### A search over crystals of space group Cm that contain oxygen for a given mean nearest-neighbour distance

The task is to pick out, from 11 crystals of space group Cm that contain oxygen, a crystal whose mean nearest-neighbour distance is 1.7663 Å within 0.0100 Å. Each candidate is calculated in turn with PBE, using VASP. The table below gives the known mean atomic mass of each candidate.

\begin{tabular}{lr}
\hline
candidate & mean atomic mass (u) \\
\hline
MgZn6CdO8 & 41 \\
NbVO5 & 32 \\
SiO2 & 20 \\
ScGaO3 & 33 \\
La2LuScO6 & 59 \\
ZrTa2CdO8 & 58 \\
HfSnSO3 & 63 \\
ScTa2GaO8 & 50 \\
Zn5CuO6 & 41 \\
CaZnCd2O4 & 49 \\
HfTi2VO8 & 38 \\
\hline
\end{tabular}

The choice was guided by earlier results for crystals of space group Cm that contain oxygen, where those with a higher mean atomic mass mostly had a larger mean nearest-neighbour distance.

Starting with CaZnCd2O4, the result was 2.0996 Å. Since the result is above the target, I moved to a lower mean atomic mass and took NbVO5 (32 u), which gave 1.7732 Å. That matches the target of 1.7663 Å within the tolerance, so this is the crystal I was looking for. It took two runs to find it.